**Finding the biaxial strain in the (010) plane that gives SnPbF4 (C222_1) the wanted in-plane stress**

We seek the biaxial strain in the (010) plane at which SnPbF4 (C222_1) attains an in-plane stress of -1.0 GPa to within 0.2 GPa, determining it through r2SCAN calculations in VASP. Calculations are available only at -2, -1, +1 and +2 %, so the answer has to be drawn from these settings.

The first run, at +2 %, gives 1.5 GPa. The result so far was too high, and since more stretching needs more tensile stress, the next run used -1 %, which gave -1.0 GPa. The result is therefore close enough to the target, and the search concluded after two runs.